Crystals of three elements screened for density

The task is to identify which of 11 crystals of three elements has a density within 0.10 g/cm³ of 5.11 g/cm³, calculating the density with PBE in the unnamed code for one candidate at a time.

The mean atomic mass of each candidate is known in advance:

| candidate | structure | mean atomic mass (u) |
|---|---|---|
| Al2SiO | P4/mmm | 25 |
| AlIn3As4 | P-4m2 | 84 |
| AlGa2N3 | I-4m2 | 35 |
| ScSbSe3 | P-6m2 | 81 |
| MgCd3O4 | Pmmm | 53 |
| AgPtBr5 | P4/mmm | 100 |
| CdSnO2 | P4mm | 66 |
| Zn4SO3 | P-43m | 43 |
| BiAsSe | P4/mmm | 121 |
| CoSiGe3 | P4/mmm | 61 |
| Al3Si2I | Amm2 | 44 |

Among crystals of three elements, a higher mean atomic mass has mostly gone with a higher density in earlier results, and the search uses this as a guide.

First, MgCd3O4 is calculated. Its density is 6.96 g/cm³. That is too high, so a crystal with a lower mean atomic mass comes next: Al2SiO, with a mean atomic mass of 25 u. It gives 2.79 g/cm³. Joining the last two results by a straight line gives a mean atomic mass of roughly 41 u. Among those left, Zn4SO3 is nearest at 43 u. It yields 5.06 g/cm³. This crystal fits the requirement within the tolerance, which completes the search after three runs.